## Selecting crystals that contain gallium by formation energy

The target is a formation energy of -2.131 eV/atom, within 0.080 eV/atom, among 12 crystals that contain gallium. Each candidate is calculated in turn with PBE, using ABINIT. For every candidate the mean atomic mass is already available:

| candidate | mean atomic mass (u) |
|---|---|
| GaTlBi2 (P4/mmm) | 173.02 |
| AlGaInSb3 (Imm2) | 96.13 |
| AlGa3O6 (R3) | 33.21 |
| AlGaIn2As2N2 (Pm) | 63.03 |
| GaInAsN (Pmm2) | 68.37 |
| BaCaAl7Ga (P2) | 43.60 |
| AlGaBiAs (Pmm2) | 95.15 |
| AlGa3O6 (Cm) | 33.21 |
| GaInO3 (R3) | 46.51 |
| AlGa2In2P5 (R3m) | 55.09 |
| Al2GaN3 (Cm) | 27.62 |
| ScGaO3 (R-3) | 32.54 |

Earlier results for crystals that contain gallium show that those with a higher mean atomic mass mostly have a higher formation energy. This guides the choice among the candidates.

1. A first calculation, for AlGaInSb3, yields -0.137 eV/atom.
2. With the result too high, ScGaO3 is chosen for its lower mean atomic mass of 32.54 u. It returns -2.612 eV/atom.
3. From a linear estimate the target lies near a mean atomic mass of 44.90 u. Among the candidates left, BaCaAl7Ga at 43.60 u is closest. It returns -0.228 eV/atom.
4. Too high a value calls for a lower mean atomic mass. The candidate AlGa3O6 (R3), with 33.21 u, is calculated next and gives -2.068 eV/atom.

With this result, the crystal sought has been found, and the search stops after four runs.